Ionisation energy screening of films that contain tellurium

We calculate the ionisation energy of 11 films that contain tellurium one by one with LDA in GPAW until one lands within 0.04 eV of 5.63 eV. Before these runs, PBEsol relaxes each crystal structure. The table below lists the band gap of each candidate from earlier calculations.

```
candidate        crystal structure                     film  band gap (eV)
Pb2TeSe(11-20)                R-3m                    8.9 Å           0.90
GaAgTe2(110)                 I-42d                   11.1 Å           1.15
Cd3TeSe2(11-20)               P3m1                    8.8 Å           1.20
MgZn2CdTe4(010)                 Cm                    4.4 Å           2.48
HgTe(110)                        –  12 Å, Te at the surface           0.36
PbTe(110)                rock salt                   11.4 Å           0.21
ZnTe(11-20)               wurtzite                   10.7 Å           1.84
TeO2(001)                 P4_12_12                    9.3 Å           2.41
Sn2TeS(010)                     Cm                    6.4 Å           0.20
AlAuTe2(11-20)                P3m1                    4.4 Å           1.89
BaPbTe2(110)                     –  10 Å, Pb at the surface           0.73
```

Earlier results show a trend within films that contain tellurium. A larger band gap mostly comes with a higher ionisation energy, which points to the next candidate.

1. Starting with Pb2TeSe(11-20), we obtain 4.81 eV.
2. Below target. Next comes TeO2(001), with a larger band gap (2.41 eV), and the result is 5.59 eV.

That result matches the target within the tolerance, and this crystal is the one the search looks for.